Matching a target net spin moment per atom within films that contain selenium

The aim is to find which of 12 films that contain selenium has a net spin moment per atom of 0.92 μB within 0.04 μB. Calculations with r2SCAN in the unnamed code treat the candidates one after the other. A preceding relaxation with PBEsol provides the crystal structures used here. Earlier calculations provide the density of states near the Fermi level of each candidate, listed in the following table.

```
candidate         crystal structure                     film  DOS within 0.2 eV of the Fermi level (states/eV per atom)
Mn3Te2Se4(001)                    –   9 Å, Te at the surface                                                      0.346
GaMo4Se8(001)                 F-43m                   15.2 Å                                                      0.259
ZrVSe4(010)                      Pc                   12.6 Å                                                      0.389
MnFeSeS(11-20)                  R3m                    7.0 Å                                                      0.499
V2SeO3(100)                       –   9 Å, Se at the surface                                                      0.314
La2Co2Se2O3(100)             I4/mmm                    4.0 Å                                                      0.396
HfVSe4(001)                  P2_1/c                    8.9 Å                                                      0.378
Hf2V2SeO7(010)                    –  13 Å, Se at the surface                                                      0.264
Ti2Nb2SeO7(100)                   –  13 Å, Se at the surface                                                      0.352
MnSe2(001)                     Pa-3                    8.7 Å                                                      0.486
NbVSe4(001)                  P2_1/c                   11.5 Å                                                      0.418
Ti2Ru2SeO7(010)                   –  13 Å, Se at the surface                                                      0.383
```

We select candidates using earlier results for films that contain selenium, in which a higher density of states near the Fermi level mostly accompanies a larger net spin moment per atom.

Our first calculation, for V2SeO3(100), gives 0.39 μB. A higher density of states near the Fermi level should raise the result, so we calculate ZrVSe4(010), with 0.389 states/eV per atom, and find 0.17 μB. With ZrVSe4(010), the value moves the wrong way, which shows that factors besides the density of states near the Fermi level matter. We proceed with further candidates. Since the result is too low, the next candidate has a higher density of states near the Fermi level. MnFeSeS(11-20) (0.499 states/eV per atom) gives 1.71 μB. A linear estimate from the last two results places the target near a density of states near the Fermi level of 0.443 states/eV per atom. The nearest remaining candidate, NbVSe4(001) with 0.418 states/eV per atom, yields 0.26 μB. The result lies below the target, which points to MnSe2(001) with its higher density of states near the Fermi level of 0.486 states/eV per atom. It yields 0.91 μB. This makes it the crystal sought, and the search stops here.